For LaCl3 (P6_3/m), the share of La replaced by Y giving a density of 2.799 g/cm³, with a tolerance of 0.050 g/cm³, was searched for. The calculations were carried out at the MACE-MPA-0 level using MACE 0.3.16. Only the settings 0, 25, 50, 75 and 100 % can be used for the runs.

At 50 %, a value of 3.503 g/cm³ was obtained in the first run. With the value above the target and only one run available, a second point was required. At 25 %, 3.622 g/cm³ was obtained.

The last step led away from the target. Accordingly, the next calculation was performed at 75 %, on the other side, yielding 3.356 g/cm³. The previous change proved too small. Proceeding in the same direction, a run at 100 % was carried out and yielded 2.781 g/cm³. This lies within the tolerance, and the search is ended.